I was looking for one among 11 crystals of space group P-3m1 that contain oxygen with a minimum direct gap of 4.3 eV, to within 0.1 eV. Each candidate was calculated in turn in VASP 6.6.1 using HSE06. The structures were not relaxed in these runs, as that had already been done with r2SCAN.

I already had the mean atomic mass for all candidates:

```
candidate   mean atomic mass (u)
BaHfN2O8                   39.32
BaHfP2O8                   42.15
BaHfSb2O8                  57.28
InAu2BiO4                  97.72
BaSr2Hf3O9                 66.14
Y2CN2O2                    35.69
ZnCd5O6                    60.29
LaBiO3                     79.18
LaLuSc2O6                  49.98
LaScAl2O6                  33.38
BaHfAs2O8                  49.47
```

Among crystals of space group P-3m1 that contain oxygen, earlier results showed mean atomic mass and minimum direct gap mostly moving in opposite directions: a higher mean atomic mass usually meant a smaller minimum direct gap. This guided the choice.

1. The first candidate was LaLuSc2O6, and its minimum direct gap came out as 4.8 eV.
2. The result was above the target, so the next candidate needed a higher mean atomic mass. I chose BaHfSb2O8 (57.28 u), which gave 4.3 eV.

With this crystal inside the tolerance, the search was complete after two runs.